# Choice of biaxial strain in the (010) plane for a target minimum direct gap in InOF (Fddd)

I ask at which biaxial strain in the (010) plane the minimum direct gap of InOF (Fddd) reaches 1.034 eV, within 0.010 eV, and answer it with PBE calculations in SIESTA. The available settings are limited to -0.75, 0, +0.75 and +1.5 %. No other settings can be run.

Beginning with +0.75 %, I get 1.115 eV. This lies too high, but from one point I cannot tell which way the setting should move. A second run at -0.75 % gives 1.269 eV. The linear estimate through the last two points is +1.54 %. Taking the nearest available setting, +1.5 %, I obtain 1.036 eV. With this value inside the tolerance, the search is complete after three runs.